At what biaxial strain in the (110) plane does the volume per atom of NbAs (I4_1md) reach 18.4 Å³, within 0.1 Å³? Calculations with PET-OMat-S in UPET answer this question. Only the settings -2, -1, 0, +1 and +2 % can be computed.

The first run, at 0 %, gives 17.9 Å³. The current value is too low. Since stretching a crystal usually gives it more volume, the setting should move accordingly. The next run uses +2 %. Its value is 18.4 Å³. This meets the target of 18.4 Å³ within the tolerance. The search stops after two runs.